Finding the share of Pb replaced by Sn that gives PbS (rock salt) a chosen lattice parameter a

For PbS (rock salt), the question is which share of Pb replaced by Sn brings the lattice parameter a to 5.859 Å within 0.009 Å. Calculations with PBEsol in GPAW 26.7.0 were used to find out. In practice, runs were possible at the following settings and no others: 0, 25, 50, 75 and 100 %.

Starting at 75 % gives a value of 5.772 Å. As the value is too low and the right direction is not yet known, the next run was at 25 %. It gives 5.862 Å.

This lies close enough to the target of 5.859 Å, and the search was therefore stopped after two runs. An interpolation between the runs suggests that exactly 5.859 Å corresponds to about 26.7 %.